Task: find the biaxial strain in the (100) plane at which TaNb3O8 (C222) has an in-plane stress of 3.90 GPa, give or take 0.40 GPa. Each run uses PET-OMat-S in UPET 0.3.1. Only a fixed set of settings is allowed: -2, -1, +1 and +2 %.

Run one, at −2 %, returns −4.15 GPa. So far the value is too low. Since more stretching needs more tensile stress, the search moves to +1 %. The result is 1.89 GPa.

A straight line through the last two runs reaches the target at about +2.0 %. The nearest setting available is +2 %. It gives 3.67 GPa. That lies within the tolerance. The search is complete after three runs.